Calculations with OFR2 in VASP 6.6.1 are used to find the share of Mg replaced by Zn at which the lattice parameter c of MgTe (NiAs type) comes to 6.587 Å, within 0.003 Å. The available runs cover 0, 16.7, 50, 83.3 and 100 % and nothing in between.

The search opens at 0 %, where the result is 6.779 Å. An extreme setting was tried first, and the result was too high. The settings on the far side of it do not exist, so the search turns to 16.7 %. This run gives 6.726 Å. A linear estimate based on the last two runs lands at about 60 %, so the next run uses 50 %, the nearest available setting. It gives 6.610 Å. The last step was in the right direction but too small. Pushing on to 100 % gives 6.582 Å. A straight line through the last two runs reaches the target at about 91 %. The nearest available setting is 83.3 %, which gives 6.589 Å. The value meets the target of 6.587 Å within the tolerance. The search is complete after five runs.